ZnCd3Te3S (Amm2): finding the share of Te replaced by Se for a given mean nearest-neighbour distance

Find the share of Te replaced by Se that brings the mean nearest-neighbour distance of ZnCd3Te3S (Amm2) to 2.5451 Å within 0.0080 Å. Calculations use PET-OMat-S+D3(BJ) in UPET 0.3.1. Restrict the search to 0, 33.3, 66.7 and 100 %, since these are the only settings at which runs can be carried out.

The first run, at 33.3 %, gives 2.5939 Å. Too high, but the direction cannot be judged from one point. A second run at 0 % gives 2.6348 Å. Linearly, the target would lie at about 73 %. The closest setting available is 66.7 %. It gives 2.5672 Å. A linear estimate from the last two runs puts the target near 89 %. We take the closest setting, 100 %, and obtain 2.5248 Å. The target of 2.5451 Å falls between the results for 66.7 % and 100 %, which are adjacent settings, yet neither result is within the tolerance. We therefore report the closest, 100 %, at 2.5248 Å. Linear interpolation between the two places the target at roughly 84 %.